# Locating a wanted formation energy among crystals that contain tungsten

Among 13 crystals that contain tungsten, one with a formation energy of -0.41 eV/atom within 0.05 eV/atom is the goal. We compute the formation energy candidate by candidate with r2SCAN in the unnamed code.

The following table reports the volume per atom of each candidate as known from earlier calculations.

| candidate | structure | volume per atom (Å³) |
|---|---|---|
| CrAlWC | P6_3mc | 12.117 |
| TiWCO | R3m | 10.511 |
| NbAlWC | P6_3mc | 13.819 |
| Hf3W3Sb2 | R32 | 18.565 |
| AgW | CsCl type | 16.289 |
| Ti3W | P4/mmm | 16.705 |
| TaW3 | R-3m | 16.301 |
| Ta2W3C5 | P-6m2 | 10.810 |
| Ti2Pd3WGe3 | Amm2 | 15.383 |
| Ta5W3C8 | R-3m | 10.820 |
| TaWMoC2 | R3m | 12.006 |
| TaWSi2Ge2 | Cmmm | 14.731 |
| GaCuW2O8 | P2 | 10.687 |

The search draws on a trend among crystals that contain tungsten: in earlier results, those with a larger volume per atom mostly show a higher formation energy.

1. The search starts with TaW3, whose formation energy comes out at -0.08 eV/atom.
2. Since the value is too high, the search moves to TaWSi2Ge2, whose volume per atom is smaller at 14.731 Å³. Its result is -0.15 eV/atom.
3. To bring the result down, the next candidate is NbAlWC, whose volume per atom of 13.819 Å³ is smaller. It gives -0.33 eV/atom.
4. Too high, so we pick a crystal with a smaller volume per atom. The choice is CrAlWC, at 12.117 Å³, which gives -0.06 eV/atom.
5. Against expectation, CrAlWC lands further from the target. The volume per atom alone does not govern the result, so we keep searching. Since the value is too high, the search moves to Ta5W3C8, whose volume per atom is smaller at 10.820 Å³. Its result is -0.38 eV/atom.

This crystal fits the target of -0.41 eV/atom, and the search concludes after five runs in total.